Target: a density of 7.608 g/cm³ for ScN (rock salt), within 0.200 g/cm³. The share of Sc replaced by In is varied in PBEsol runs with VASP. The only available settings are 0, 25, 50, 75 and 100 %.

The search starts at 50 %, which gives 6.529 g/cm³. The result is too low. To find the direction, a second run is made at 0 %, which gives 4.378 g/cm³.

Drawing a straight line through the last two results puts the target near 75 %. The closest available setting is 75 %, which gives 7.532 g/cm³. With this result inside the tolerance, the search is complete.